### Setting the minimum direct gap of LuScO3 (P3m1) by biaxial strain in the (0001) plane

We looked for the biaxial strain in the (0001) plane that brings the minimum direct gap of LuScO3 (P3m1) to 3.887 eV (tolerance 0.005 eV), calculating with PBEsol in ABINIT. We can carry out calculations at 0, +0.8, +1.6 and +2.4 %, and at no other settings.

The run at 0 % comes out at 3.916 eV. Starting from an extreme setting gave a value above the target. That leaves only the settings on one side, and +0.8 % comes next, at 3.888 eV. That is within the tolerance of the target, so the search stops here.